We look for a crystal among 12 crystals that contain scandium whose elastic constant C11 is 129.1 GPa, to within 10.0 GPa. Candidates are calculated one by one with PET-MAD-S 1.6 in UPET 0.3.1.

Earlier calculations give the volume per atom for every candidate, as shown in the following table.

\begin{tabular}{lr}
\hline
candidate & volume per atom (Å³) \\
\hline
Lu3ScAg4 (Im-3m) & 21.5 \\
ScZn2Te3H (P-6m2) & 20.8 \\
ScInTe2 (R-3m) & 30.3 \\
Sc2PBr3 (P4/mmm) & 25.6 \\
LaSc2S4Br (P4/mmm) & 29.7 \\
YSc2N3 (P4/mmm) & 12.5 \\
Y2ScAlGa4N8 (P3m1) & 13.2 \\
Sc4AlN5 (R-3m) & 10.6 \\
ScCu (CsCl type) & 17.1 \\
Y2Sc5GaN8 (P4/mmm) & 12.0 \\
ScInN2 (R-3m) & 11.9 \\
ScVSbP (P6\_3mc) & 18.5 \\
\hline
\end{tabular}

The choice is guided by what earlier results show for crystals that contain scandium: where the volume per atom is larger, the elastic constant C11 is mostly lower.

1. First we calculate Sc4AlN5, which gives 436.0 GPa.
2. The result lies above the target, so the search moves to a larger volume per atom. Sc2PBr3, at 25.6 Å³, gives 137.9 GPa.

That matches the target of 129.1 GPa, so this crystal is the one sought.